### Screening crystals of space group Pm for a target Young's modulus

The task is to find, among 12 crystals of space group Pm, a crystal with a Young's modulus of 59 GPa. The tolerance is 3 GPa. The calculations use PET-MAD-S 1.6+D3(BJ) in UPET 0.3.1, one candidate at a time. We already have the volume per atom of each candidate from earlier calculations. The values are as follows.

| candidate | volume per atom (Å³) |
|---|---|
| In4AsP3 | 26.0 |
| In4Se3S | 25.9 |
| ZrHf3Se2S6 | 23.2 |
| Ga4AsP3 | 20.5 |
| AlIn5P6 | 24.4 |
| GaIn3Se4 | 27.9 |
| Bi4Sb4TeSe6S5 | 27.3 |
| BaSr7Zn4S12 | 23.6 |
| Ga6SbAsP4 | 21.6 |
| Al3Ga2In5As10 | 25.2 |
| Zr3SnSe6S2 | 25.1 |
| Sb8Te3Se2S7 | 27.7 |

Earlier results for crystals of space group Pm help here. In them, volume per atom and Young's modulus mostly move in opposite directions. The choice of candidate follows from this. First, Bi4Sb4TeSe6S5 is calculated. Its Young's modulus is 48 GPa. The result is too low. The search moves to a smaller volume per atom. The next candidate is In4Se3S, at 25.9 Å³. It yields 52 GPa. A linear estimate from the last two results points to a volume per atom of about 23.4 Å³. The closest remaining candidate is ZrHf3Se2S6, with 23.2 Å³. Its result is 57 GPa. With 57 GPa, ZrHf3Se2S6 lies within the tolerance. The search ends after three runs.